The biaxial strain in the (0001) plane required for a target band gap in Zn2Cd2SeS3 (P3m1)

The aim was to find the biaxial strain in the (0001) plane for which the band gap of Zn2Cd2SeS3 (P3m1) equals 0.922 eV within 0.010 eV. All runs used PBE+U in Quantum ESPRESSO 7.5. Structural relaxation had been carried out beforehand using PBEsol. Calculations are available only at the following settings: -3, -1.5, 0, +1.5 and +3 %.

The first run, at 0 %, gives 0.864 eV. The result is too low. Because one run does not reveal the trend, a further calculation at -1.5 % was carried out, giving 0.783 eV.

A linear estimate from the last two results places the target near +1.1 %. At the closest available setting, +1.5 %, we obtain 0.919 eV. This agrees with the target of 0.922 eV within the tolerance, and the search ends after three runs.